Screening crystals of space group Pmmm that contain aluminium for a chosen Debye temperature

Goal: among 12 crystals of space group Pmmm that contain aluminium, a crystal with a Debye temperature of 481.4 K (within 20.0 K). Each candidate was run singly with PBEsol in VASP 6.6.1. The table below records the mean nearest-neighbour distance of the candidates, taken from earlier calculations.

\begin{tabular}{lr}
\hline
candidate & mean nearest-neighbour distance (Å) \\
\hline
AlNiCuIr & 2.51 \\
AlCuAgPt & 2.64 \\
HfAlB4 & 1.97 \\
AlCoCu & 2.37 \\
AlNiCu & 2.38 \\
Ta2AlCu & 2.75 \\
Nb3Al5 & 2.75 \\
Sc2AlGaN4 & 2.15 \\
AlCo2Pt & 2.51 \\
Nb2AlCu & 2.71 \\
TiTaAl2 & 2.79 \\
YSc2AlN4 & 2.17 \\
\hline
\end{tabular}

Among crystals of space group Pmmm that contain aluminium, a larger mean nearest-neighbour distance had mostly gone with a lower Debye temperature in earlier results. The search was steered by this. The search began with AlNiCuIr. Result: 388.9 K. The last result was below the target. Next was AlCoCu, chosen for its smaller mean nearest-neighbour distance of 2.37 Å, and it gave 462.8 K. Its result lay within the tolerance, so this was the crystal looked for. The search ended after two runs.